Using evGW0@r2SCAN in VASP 6.6.1, the biaxial strain in the (11-20) plane was adjusted from run to run to bring the minimum direct gap of BaO (NiAs type) to 3.923 eV, within 0.004 eV. Geometry relaxation was done separately with HSE06, and the resulting structures were used as they stood. The available settings are limited to -2.4, -1.6, -0.8 and 0 %.

At 0 %, the starting point, the result is 4.007 eV. The first run used a setting at one end of the available range, and its value was too high. Only settings on one side therefore remain, and the next is −0.8 %, which gives 3.983 eV.

Drawing a straight line through the last two results puts the target near −2.80 %. At −2.4 %, the nearest setting available, the value is 3.920 eV. This is within the tolerance of the target, so the search ends here.